The task is to find the thickness of a film with (11-20) faces that brings the electron affinity of AlBN2 (P3m1) to 2.41 eV. A deviation of up to 0.03 eV is accepted. We use HSE06 in VASP 6.6.1. The crystal structures had been relaxed with PBEsol before these calculations. The available settings are 4.3, 5.7, 7.1 and 8.6 Å. No others can be used.

First, a run at 7.1 Å. It gives 2.16 eV.

The value is too low. A single run gives no direction, so we try 8.6 Å. The result is 2.11 eV.

That step made things worse. The next run is on the other side, at 5.7 Å, and gives 2.40 eV.

This is close enough to the target of 2.41 eV. The search stops here.